### Screening crystals that contain strontium for a chosen shear modulus

Which of 15 crystals that contain strontium has a shear modulus of 28 GPa, within 3 GPa? We calculate the shear modulus one candidate at a time with PBEsol in VASP 6.6.1.

Earlier calculations give the formation energy of each candidate. They are listed below.

```
candidate	formation energy (eV/atom)
Sr6SnPbO2 (Fm-3m)	-1.5621
SrIn2H2 (P-3m1)	-0.3175
SrLi2Ga2 (I4/mmm)	-0.2977
Sr2LuFeO6 (Fm-3m)	-2.5763
BaSr2O3 (P-3m1)	-2.7514
SrCuPdGe2 (I-4m2)	-0.5572
SrSi2 (CdI2 type)	-0.4135
Ba4Sr2H3N3 (C2/m)	-0.6451
SrNi2Ge2 (I4/mmm)	-0.5499
SrAl2H2 (P-3m1)	-0.3290
SrPd2P2 (I4/mmm)	-0.8939
SrCa3O4 (Pm-3m)	-2.9681
SrAsH (R3m)	-0.7315
SrTi2SnO6 (Fm-3m)	-2.8033
Sr2HfSnO6 (P4/mmm)	-2.8997
```

Among crystals that contain strontium, formation energy and shear modulus mostly move in opposite directions: a higher formation energy tends to mean a lower shear modulus. This guides our choice. The search begins with SrCa3O4. The result is 73 GPa. Too high. Next is SrPd2P2, whose formation energy is higher, at -0.8939 eV/atom. The result is 57 GPa. The value is above the target. We move to a higher formation energy and try SrLi2Ga2 (-0.2977 eV/atom), which gives 19 GPa. A straight line through the last two results puts the target at a formation energy of about -0.4389 eV/atom. Of the remaining crystals, SrSi2 comes nearest (-0.4135 eV/atom). It gives 35 GPa. Above target. SrIn2H2 has a higher formation energy, -0.3175 eV/atom, and gives 29 GPa. The result meets the target of 28 GPa, so this is our crystal.